### Searching crystals of four elements for a given longitudinal speed of sound

Goal: find, among 9 crystals of four elements, a crystal with a longitudinal speed of sound of 7.37 km/s, within 0.07 km/s. We run MACE-MPA-0 in MACE 0.3.16 on one candidate at a time.

From earlier calculations we already know the volume per atom for every candidate. The table lists them.

```
candidate            volume per atom (Å³)
TiTa2NbO8 (P-1)                    11.820
Ba2Hf3PbO9 (P4/mmm)                14.709
AlIn2As2P (Cm)                     26.317
HfTi2TaO8 (Pm)                     11.652
Si2As3PO14 (P1)                    10.901
ZrNbGe2O6 (Amm2)                   14.526
K2Y2S3O (Pm)                       24.321
CoRuSiGe (P2_1)                    12.828
SrTiRu2Si2 (P4mm)                  20.060
```

Earlier results for crystals of four elements show that those with a larger volume per atom mostly have a lower longitudinal speed of sound. We can use that to guide the choice.

We begin with ZrNbGe2O6 and get a longitudinal speed of sound of 4.84 km/s.

Too low. Next is Si2As3PO14, whose volume per atom is smaller at 10.901 Å³, and it gives 7.36 km/s.

This one meets the target of 7.37 km/s within the tolerance, which makes it the crystal we were after.